## Selecting among crystals that contain titanium by formation energy

Task: find which of 12 crystals that contain titanium has a formation energy of -1.095 eV/atom, within 0.100 eV/atom. Formation energy is calculated one candidate at a time with MACE-MPA-0 in MACE 0.3.16.

Earlier calculations give the mean nearest-neighbour distance for each candidate:

```
candidate,structure,mean nearest-neighbour distance (Å)
HfTiGe2O6,I4mm,1.98
MgTiPtO4,Imma,2.00
ZrTiSe4,C2/m,2.50
La2Ti2O7,Fd-3m,2.08
TiNbVN3,C2/m,2.07
TiNiWMo,F-43m,2.67
Sr2TiRuO6,P4/mcc,2.11
TiCd2GeO6,R3,1.98
Ti2SiGe3,C222,2.61
Ti5V3Cr16,P-43m,2.54
Ti2ZnCdO6,R3,1.94
Sr2HfTiO6,C2/m,2.11
```

Among crystals that contain titanium, a larger mean nearest-neighbour distance has mostly gone with a higher formation energy in earlier results. The search uses this to choose candidates. The search starts with Ti2ZnCdO6: formation energy is -2.471 eV/atom. The result is below target. Next is Sr2TiRuO6, with a larger mean nearest-neighbour distance of 2.11 Å, giving -2.609 eV/atom. The rule of thumb fails for Sr2TiRuO6: its result is further from the target. Factors besides mean nearest-neighbour distance play a part. ZrTiSe4 follows, chosen for its larger mean nearest-neighbour distance of 2.50 Å. Result: -1.064 eV/atom. That meets the target within the tolerance. This crystal is the one sought, and the search ends here.